**Finding a wanted gap between filled and empty levels among point defects in crystals that contain nitrogen**

Among 10 point defects in crystals that contain nitrogen, one with a gap between filled and empty levels of 0.7 eV is sought. The tolerance is 0.1 eV. Candidates are calculated one after the other with WC in SIESTA 5.4.2. The table below shows the change in volume per atom for each candidate. These values come from earlier calculations.

```
candidate   crystal structure                                                             defect  change in volume (%)
Sr2NCl                   R-3m  C-doped, +1% biaxial strain in the (0001) plane, cell of 28 atoms                 0.277
AlGa2PN2                   Cm                                                           12.5% Hg                 1.820
NaCNO                     R3m                                          P-doped, cell of 32 atoms                 6.013
GaN               zinc blende                                         Sb-doped, cell of 32 atoms                 3.854
Al2Ga2InN5                R3m                                                            6.67% O                 1.152
H4NF                   P6_3mc                                          C-doped, cell of 36 atoms                 6.397
Si3N4                  P6_3/m                                                            12.5% C                 2.837
La3Si2N3O4               Immm                                                            12.5% F                 1.495
ScAl2InN4                R-3m                                                           12.5% Si                -0.685
InN               zinc blende                                          C-doped, cell of 32 atoms                 0.385
```

Earlier results cover point defects in crystals that contain nitrogen. In them, a larger gap between filled and empty levels usually accompanies a larger change in volume per atom. That trend guides which candidate comes next.

The opening candidate is C-doped H4NF, with a result of 1.7 eV. The result is above the target. So a crystal with a smaller change in volume per atom comes next: Sb-doped GaN, at 3.854 %. It yields 0.7 eV. This is the crystal sought. The search is complete.